This search concerned the pressure needed for TaSbO5 (I4mm) to reach a lattice parameter c of 9.0428 Å, within 0.0100 Å. The lattice parameter c was calculated with PBE, using CP2K 2026.2. Runs could be performed only at 0, 1.5, 3 and 4.5 GPa.

The first run, at 0 GPa, gave 9.3207 Å.

Because pressure usually shortens the lattice parameters, and the value obtained so far was too high, the appropriate next setting was 1.5 GPa. It gave 9.2265 Å.

A linear estimate from the last two runs put the target at about 4.4 GPa, so the next run was made at the nearest available setting, 4.5 GPa. It gave 9.0394 Å.

This met the target within the tolerance, which concluded the search.